Here we search among 10 point defects in crystals that contain lithium for a substitution energy of 3.58 eV. A result within 0.10 eV counts as a match. We calculate the candidates one after another with PBEsol in GPAW.

The table below lists the change in volume per atom of each candidate, known from earlier calculations.

| candidate | crystal structure | defect | change in volume (%) |
|---|---|---|---|
| Li3Bi | P6_3/mmc | Sb-doped, cell of 24 atoms | −1.157 |
| LiZnP | half-Heusler | Mg-doped, cell of 48 atoms | 1.089 |
| LiGa2Pd | Heusler | Cu-doped, cell of 32 atoms | −0.387 |
| Li3Sb | P6_3/mmc | Pb-doped, cell of 24 atoms | 2.033 |
| LiTlNi2 | P6_3/mmc | Ag-doped, cell of 24 atoms | 1.447 |
| LiGaTe2 | I-42d | Cd-doped, cell of 40 atoms | 0.466 |
| Li5Tl2 | R-3m | Cd-doped, cell of 28 atoms | −0.365 |
| K3LiGe4 | Pnma | Sr-doped, cell of 32 atoms | −1.116 |
| CsLi2Cl3 | Cmcm | Zn-doped, cell of 24 atoms | 4.599 |
| Cs2LiInCl4 | P4mm | Te-doped, cell of 32 atoms | 1.348 |

Let us use what is already known about point defects in crystals that contain lithium. For these crystals, earlier results show that a larger change in volume per atom mostly comes with a higher substitution energy, and this helps us decide which candidate to try.

First we take Pb-doped Li3Sb, for which the substitution energy is 1.86 eV.

Too low. So the next pick has a larger change in volume per atom. Zn-doped CsLi2Cl3, with 4.599 %, gives 3.57 eV.

This matches the target of 3.58 eV, so this crystal is the one we were looking for. The search took two runs.